For Hf2SiGeO8 (I-4), we vary the biaxial strain in the (110) plane and calculate the mean nearest-neighbour distance with PBE in VASP until it meets 1.785 Å, within 0.001 Å. The search is limited to the settings -3, -1.5, 0, +1.5 and +3 %.

A first run at -1.5 % returns 1.790 Å.

The value so far is too high. Since stretching a crystal usually moves its atoms apart, the search moves to -3 %, which gives 1.785 Å. With the result inside the tolerance around the target of 1.785 Å, the search finishes after two runs.